# Matching a set band gap within crystals of space group P1

Which of the 14 crystals of space group P1 reaches a band gap of 3.23 eV, within 0.10 eV, follows from calculations with PBEsol in GPAW 26.7.0, run for one candidate at a time. A separate method, PBE, supplies the relaxed crystal structures used here. Each candidate comes with a known mean atomic mass, given below.

```
candidate,mean atomic mass (u)
Al3GaIn2P2N4,41.52
Al5GaWO12,30.55
Si2GeSnO8,31.29
Li3VTe4O12,38.71
In5AsP3N,75.60
Li3NbTe4O12,40.81
Ga4Sb2AsP,78.54
ZrSi2SnO8,32.84
WO3,57.96
HfSi2GeN4O2,39.53
TaNbSb2O10,48.38
ZrHf2TiO8,52.01
Li3TaTe4O12,45.21
LiAuS2,67.01
```

Earlier results for crystals of space group P1 show that those with a higher mean atomic mass mostly have a smaller band gap. This guides the choice of candidates. The search starts with WO3, whose band gap comes out at 2.80 eV. The value is too low, so ZrHf2TiO8, with a lower mean atomic mass of 52.01 u, comes next and gives 3.16 eV. The crystal therefore fits the target, which ends the search.